# The mean nearest-neighbour distance of In4Sb3P (Cm) as a function of biaxial strain in the (010) plane

The question here concerns In4Sb3P (Cm): for what biaxial strain in the (010) plane is its mean nearest-neighbour distance equal to 2.717 Å, within 0.002 Å? I address it with PBEsol, as implemented in VASP. The available data are limited to the settings 0, +0.8, +1.6 and +2.4 %.

A first calculation at +1.6 % yields 2.707 Å. It is known that stretching a crystal usually moves its atoms apart. With the current value too low, this points me towards +2.4 %, where the result is 2.716 Å. That is close enough to 2.717 Å, and the search is complete.